Selection among crystals of four elements by Young's modulus

Among 13 crystals of four elements, a crystal is sought whose Young's modulus is 221 GPa ± 10 GPa. Candidates are calculated one by one with PET-OMAD-S in UPET. The mean nearest-neighbour distance of each candidate is known from earlier calculations and is listed below.

<table>
<tr><th>candidate</th><th>mean nearest-neighbour distance (Å)</th></tr>
<tr><td>Pd2TeSe2S (P2_1)</td><td>2.3670</td></tr>
<tr><td>Pb4Te2SeS (C2/m)</td><td>3.0488</td></tr>
<tr><td>LiIn3As2Se2 (P-4m2)</td><td>2.5885</td></tr>
<tr><td>Sr2ScTaO6 (P4/mmm)</td><td>2.1256</td></tr>
<tr><td>GaInSbAs (Pmm2)</td><td>2.5801</td></tr>
<tr><td>CuAg3Au2Sn6 (R-3)</td><td>2.7205</td></tr>
<tr><td>CaHfAu2Sn4 (P4/mmm)</td><td>3.0602</td></tr>
<tr><td>MgZr2IN3 (P4/mmm)</td><td>2.2923</td></tr>
<tr><td>HfVSiGe (Cm)</td><td>2.5236</td></tr>
<tr><td>NbAg3Te2S2 (Cmm2)</td><td>2.4806</td></tr>
<tr><td>GaB3As2N2 (P3m1)</td><td>1.8445</td></tr>
<tr><td>TaWMoN3 (P3m1)</td><td>2.1718</td></tr>
<tr><td>Zr2HfWC4 (Cm)</td><td>2.2415</td></tr>
</table>

For crystals of four elements, earlier results indicate that the Young's modulus is mostly lower where the mean nearest-neighbour distance is larger. The search uses this as a guide.

Run 1: GaInSbAs, 63 GPa. Since the value lies below the target, Sr2ScTaO6 is chosen for its smaller mean nearest-neighbour distance of 2.1256 Å. It yields 223 GPa. This is the crystal sought. The search is complete after two runs.